Search over shear strain between [001] and [100] for a prescribed mean nearest-neighbour distance of Fe3CoNi4Pt4 (Pmm2)

At which shear strain between [001] and [100] does Fe3CoNi4Pt4 (Pmm2) attain a mean nearest-neighbour distance of 2.50 Å, within a tolerance of 0.01 Å? Calculations with PBEsol in VASP 6.6.1 are used to answer this. Runs can be carried out at 0, +1.8, +3.6 and +5.4 % only.

At 0 %, the starting point, the calculation returns 2.57 Å. At the extreme setting used first, the computed value is too high. The remaining settings lie on a single side, and +1.8 % is taken next. It gives 2.55 Å.

From the last two points, a linear estimate puts the target at roughly +6.3 %. Using +5.4 %, the nearest available setting, the calculation gives 2.50 Å. This is sufficiently close to 2.50 Å, and the search concludes at this point.